We want the film height of GeSnTe2 (single layer) to be 2.99 Å, within 0.01 Å. The question is which biaxial strain in its plane gives this. Calculations with PBEsol in GPAW answer it. Only the following settings can be computed: 0, +1, +2 and +4 %.

First, a run at 0 %. This gives 3.05 Å. Since the first run sits at the end of the range and gives a value that is too high, only one direction is open. We try +1 %. This gives 3.02 Å. The last two runs define a straight line. On it, the target lies at roughly +2.0 %. The closest setting we can use is +2 %, which gives 2.99 Å. The result lies within the tolerance. We are done after three runs.